## Search among crystals of four elements for a target formation energy

Which of 16 crystals of four elements has a formation energy of -1.27 eV/atom, within 0.10 eV/atom? The formation energy is calculated with PBE in Quantum ESPRESSO 7.5, one candidate at a time.

The table lists the mean nearest-neighbour distance of every candidate, taken from earlier calculations.

| candidate | mean nearest-neighbour distance (Å) |
|---|---|
| Hf2SiSnO8 (P-1) | 1.921 |
| Sc2AlGaO6 (R3) | 1.954 |
| YIr2ReSi2 (Cmmm) | 2.579 |
| Ba2WMoO8 (I-4) | 1.953 |
| Hf3CoRu2As3 (Amm2) | 2.544 |
| MnZnCd2S4 (Cm) | 2.423 |
| Sr2RuPbO6 (C2/m) | 2.176 |
| Ba3BPO7 (P6_3mc) | 1.792 |
| Sc2CoSiN4 (P-6m2) | 1.939 |
| Zr2Ti2NbN5 (C2/m) | 2.142 |
| Cs2Cd2Br3Cl3 (P-6m2) | 2.958 |
| ZrTiGe2O6 (Pmm2) | 1.955 |
| Cd3Sn2PbS6 (Pm) | 2.738 |
| ScAlBi2O6 (R3) | 2.036 |
| KLaZr2O6 (P4/mmm) | 2.238 |
| ZnFeNiAg (Pmm2) | 2.582 |

Earlier results for crystals of four elements show that those with a larger mean nearest-neighbour distance mostly have a higher formation energy. This guides the choice of candidates.

The first candidate is Sc2CoSiN4. Its formation energy comes out as -0.70 eV/atom. Above target, so the next candidate is Ba3BPO7, with a smaller mean nearest-neighbour distance of 1.792 Å. It gives -2.81 eV/atom. By a linear estimate, the target corresponds to a mean nearest-neighbour distance of about 1.899 Å. Among the remaining crystals, Hf2SiSnO8 at 1.921 Å is closest. It gives -2.66 eV/atom. Total: three runs. Expected mean nearest-neighbour distance of the wanted crystal, from the data and the guiding rule: 1.921 Å to 1.939 Å. No untried candidate lies within these bounds, so the search closes here. The closest result was that of Sc2CoSiN4, with -0.70 eV/atom.